# Matching a wanted density within crystals that contain gold

The density of 10 crystals that contain gold is to be calculated with PET-OMat-S in UPET, one candidate at a time, until one meets 5.858 g/cm³ within 0.300 g/cm³. The candidates and their known mean atomic mass are listed below.

```json
[
  {"candidate": "AuPd2 (CdI2 type)", "mean atomic mass (u)": 136.6},
  {"candidate": "InAuS2 (I-42d)", "mean atomic mass (u)": 94.0},
  {"candidate": "AuPdSn6Bi2 (P2)", "mean atomic mass (u)": 143.4},
  {"candidate": "AlAuS2 (P6_3/mmc)", "mean atomic mass (u)": 72.0},
  {"candidate": "AgAu4Sn (P-6m2)", "mean atomic mass (u)": 169.1},
  {"candidate": "Ni2AuSn (Heusler)", "mean atomic mass (u)": 108.3},
  {"candidate": "In4AuSb5 (Cm)", "mean atomic mass (u)": 126.5},
  {"candidate": "In4CuAu (I422)", "mean atomic mass (u)": 120.0},
  {"candidate": "NiAuGe2 (Pmn2_1)", "mean atomic mass (u)": 100.2},
  {"candidate": "In2NiAu4Sn (Pmm2)", "mean atomic mass (u)": 149.4}
]
```

For crystals that contain gold, earlier results indicate that the density is mostly higher where the mean atomic mass is higher, and the search made use of this.

The search starts with NiAuGe2, for which the density is 9.710 g/cm³. Since the result lies above the target, we turn to a crystal with a lower mean atomic mass, namely AlAuS2 (72.0 u), which yields 6.011 g/cm³. This is the crystal that was sought, and the search ends here.